The question is which of 12 crystals of space group P4/mmm that contain silver has a volume per atom of 15.16 Å³, within 0.50 Å³. The volume per atom is calculated with PET-OMat-S in UPET 0.3.1, one candidate at a time.

For all candidates, the mean atomic mass is known in advance:

| candidate | mean atomic mass (u) |
|---|---|
| AgBiSe2 | 118.70 |
| Al4CoNi2Ag | 49.01 |
| In4NiAg | 104.31 |
| Sc5NiAg4 | 71.50 |
| Co2AgIr | 104.49 |
| Mn6AlAgC2 | 48.85 |
| NiAg3 | 95.58 |
| ScAgSe2 | 77.69 |
| LiIn2Ag | 86.11 |
| TiGa2Ag | 73.80 |
| TiTaAg2 | 111.14 |
| Cs2AgSbI6 | 125.69 |

In crystals of space group P4/mmm that contain silver, as earlier results show, the volume per atom mostly rises with the mean atomic mass, being larger where the mean atomic mass is higher, and the choice follows this.

Starting with ScAgSe2, the result is 21.53 Å³. Since the result is too high, Al4CoNi2Ag is taken next, with its lower mean atomic mass of 49.01 u. It gives 13.01 Å³. The result is too low, which points to a higher mean atomic mass. The next candidate is therefore Sc5NiAg4, with a mean atomic mass of 71.50 u, and it gives 19.38 Å³. The results so far, together with the rule that guided the search, place the mean atomic mass of the wanted crystal between 49.01 u and 71.50 u, yet no untried candidate falls in that interval. The closest result, 13.01 Å³, belongs to Al4CoNi2Ag, and the search ends here after three runs.